We want to find, among 12 crystals with the spinel structure, a crystal whose formation energy is −1.536 eV/atom, allowing 0.040 eV/atom. The formation energy is calculated for one candidate after another with PBE in the unnamed code. Earlier calculations give the volume per atom of each candidate, as listed below.

```
candidate  volume per atom (Å³)
Ga2CdO4                  11.889
Cd2SnO4                  14.402
MgCo2O4                   9.722
Cu2SnO4                  11.758
Co2SiO4                   9.702
Ti2CuS4                  17.948
ZnCr2S4                  18.042
ZnGa2O4                  10.767
CaFe2Se4                 22.232
CaMn2Se4                 25.295
ZnAl2S4                  18.332
GeFe2O4                  10.787
```

For crystals with the spinel structure, earlier results suggest that where the volume per atom is larger, the formation energy is mostly higher as well. That points us toward the next candidate.

We start with CaMn2Se4, which gives −0.732 eV/atom. That is too high, so we turn to a crystal with a smaller volume per atom: Cd2SnO4, whose volume per atom is 14.402 Å³. It gives −1.209 eV/atom. Since the value is too high, we pick a candidate with a smaller volume per atom. That is Co2SiO4, at 9.702 Å³, which yields −1.513 eV/atom. That matches the target of −1.536 eV/atom, so this crystal is the one sought.